Finding the biaxial strain in the (0001) plane that gives SiGe (P-3m1) a target maximum zone-centre phonon frequency without LO shift

The question is at which biaxial strain in the (0001) plane the maximum zone-centre phonon frequency without LO shift of SiGe (P-3m1) reaches 505 cm⁻¹, within 1 cm⁻¹. I approached it with Tersoff calculations in LAMMPS 22 Jul 2025. Calculations can only be run at the following settings: -2.4, -1.2, 0, +1.2 and +2.4 %.

At -2.4 %, the calculation gives 532 cm⁻¹. Since the starting point was an extreme setting and the result was too high, the search can only move in one direction. The next candidate is 0 %, and it yields 515 cm⁻¹. Linearly, the target would be reached at about +1.4 %. The nearest setting available is +1.2 %, and it yields 509 cm⁻¹. A straight line through the last two runs reaches the target at about +2.0 %. The nearest available setting is +2.4 %, which gave 503 cm⁻¹. The search ends without a suitable setting. The target of 505 cm⁻¹ lies between the results for +1.2 % and +2.4 %, which are neighbouring settings, but neither result falls within the tolerance. The closer of the two is +2.4 %, with 503 cm⁻¹. A linear interpolation between the two results reaches the target at roughly +2.0 %.